### Determination of the strain along [001] under uniaxial stress that gives TaO2F (P4/mmm) a prescribed maximum zone-centre phonon frequency without LO shift

The maximum zone-centre phonon frequency without LO shift of TaO2F (P4/mmm) depends on the strain along [001] under uniaxial stress. The setting at which it reaches 576 cm⁻¹, within 6 cm⁻¹, is located here by calculations with PET-MAD-S 1.6 in UPET. Calculations can be performed only at the following settings: -3.6, -2.4, -1.2 and 0 %.

A first calculation at −3.6 % yields 636 cm⁻¹. The search began at a setting at the edge of the range, where the value proved too high. This leaves settings on a single side, of which −1.2 % comes next. Its result is 527 cm⁻¹. A linear estimate from the last two results places the target near −2.3 %. The run is therefore made at −2.4 %, the closest setting available, and yields 577 cm⁻¹. This value lies within the tolerance, so no further runs are needed.